**Locating the wanted shear modulus among crystals of four elements**

Task: find which of 15 crystals of four elements has a shear modulus of 76.20 GPa, within 5.00 GPa. The shear modulus is calculated for one candidate at a time with PET-OMat-S in UPET. From earlier calculations, the candidates have the following values of volume per atom:

| candidate | structure | volume per atom (Å³) |
|---|---|---|
| ZnAg2GeTe4 | I-4 | 31.506 |
| MnAl2ReSi2 | P-4m2 | 15.193 |
| Ti2CrWC4 | R-3m | 9.848 |
| YScAl2N4 | R3m | 10.754 |
| NiOs3Sb3As5 | Pm | 18.952 |
| Ta4Cr3RuN4 | I4mm | 11.451 |
| Al4SbAsP2 | Amm2 | 23.666 |
| Cd2Sn2As3P | C2 | 28.706 |
| TaNbW2Mo4 | R-3m | 16.386 |
| Al8CoCu2Ru | I4/mmm | 16.165 |
| ZnCd2HgSe4 | Cm | 28.440 |
| Mg4SnSe3S2 | R-3m | 21.066 |
| Hg5TeSeS3 | R3m | 29.604 |
| Cd5Hg2TeS6 | R3m | 27.697 |
| Ge3TeSeS | P3m1 | 24.449 |

For crystals of four elements, the shear modulus is mostly lower where the volume per atom is larger, according to earlier results. The next candidate is chosen on this basis.

First, Ge3TeSeS is calculated. Its shear modulus is 19.16 GPa. To raise the result, TaNbW2Mo4 is tried, with a smaller volume per atom of 16.386 Å³. It gives 103.87 GPa. The linear estimate from the last two results is a volume per atom of about 19.020 Å³. The closest candidate left is NiOs3Sb3As5, at 18.952 Å³, which gives 73.58 GPa. With this crystal the target 76.20 GPa is met, and the search ends after three runs.